Among 15 nitrogen-doped crystals that contain carbon, we search for one with a substitution energy of 4.29 eV, within 0.08 eV, calculating each candidate in turn with PBEsol in Quantum ESPRESSO 7.5.

Earlier work has calculated the distance to the site's neighbours for all candidates. The table lists them.

```
candidate  crystal structure                     defect  mean distance to neighbours (Å)
Ti4AlInC2              P-6m2  N-doped, cell of 32 atoms                           2.0801
TaSiC2                P6_3mc  N-doped, cell of 32 atoms                           1.9916
Hf3TiC4                Pm-3m  N-doped, cell of 32 atoms                           2.2757
SiC                   P6_3mc  N-doped, cell of 32 atoms                           1.9169
Ti2Si3C5                  Cm  N-doped, cell of 30 atoms                           1.9264
HfMoC                   P31m  N-doped, cell of 27 atoms                           2.1589
C                   P6_3/mmc  N-doped, cell of 48 atoms                           1.5598
ZrC                rock salt  N-doped, cell of 32 atoms                           2.3298
Si3GeC2               C222_1  N-doped, cell of 24 atoms                           1.9378
MoSiC2                  P3m1  N-doped, cell of 48 atoms                           1.9932
TaC                rock salt  N-doped, cell of 32 atoms                           2.2757
Si2GeC                 P-4m2  N-doped, cell of 32 atoms                           1.9932
Ti4Al2BC               P-3m1  N-doped, cell of 32 atoms                           2.0856
Ta2NbC3               I4/mmm  N-doped, cell of 30 atoms                           2.2519
Si4SnC5                   Cm  N-doped, cell of 30 atoms                           1.8288
```

Earlier data on nitrogen-doped crystals that contain carbon suggest that the distance to the site's neighbours and the substitution energy move apart: a larger distance to the site's neighbours mostly comes with a lower substitution energy. The choice of candidates follows this.

1. For N-doped TaSiC2, the first candidate, the calculation returns -1.19 eV.
2. Since the value lies below the target, we choose N-doped C for its smaller distance to the site's neighbours, 1.5598 Å. Its result is 4.24 eV.

This crystal fits the target, and the search finishes after two runs.